This study seeks the pressure that brings the density of In2AsP (P-4m2) to 5.24 g/cm³, within 0.03 g/cm³, by means of SevenNet-l3i5 calculations with SevenNet. In the present work, only the settings 0, 1, 2 and 4 GPa were accessible to calculation.

We begin at 0 GPa, which gives 4.97 g/cm³. The current value is too low. As pressure raises the density, the appropriate next setting is 2 GPa, for which the calculation returned 5.15 g/cm³. The direction was right but the step too small. A run at 4 GPa, further along, gives 5.30 g/cm³. The target of 5.24 g/cm³ lies between the results for 2 GPa and 4 GPa, which are neighbouring settings, but neither result falls within the tolerance. The closer of the two is 4 GPa, at 5.30 g/cm³. Linear interpolation between them reaches the target at approximately 3.2 GPa.